### Which biaxial strain in the (001) plane gives ZrTiSe4 (I-4m2) the wanted density

At which biaxial strain in the (001) plane does ZrTiSe4 (I-4m2) have a density of 5.398 g/cm³, within 0.010 g/cm³? The calculations below, done with GFN1-xTB in tblite, answer this. Runs are possible only at 0, +1.5, +3 and +4.5 %.

Starting at +3 % gives 5.211 g/cm³. The value so far is too low. Since stretching a crystal usually lowers its density, the next run was 0 %, which gave 5.399 g/cm³.

This meets the target of 5.398 g/cm³ within the tolerance, and the search stops after two runs. Exactly 5.398 g/cm³ would correspond to about +0.02 %, by interpolation between the runs.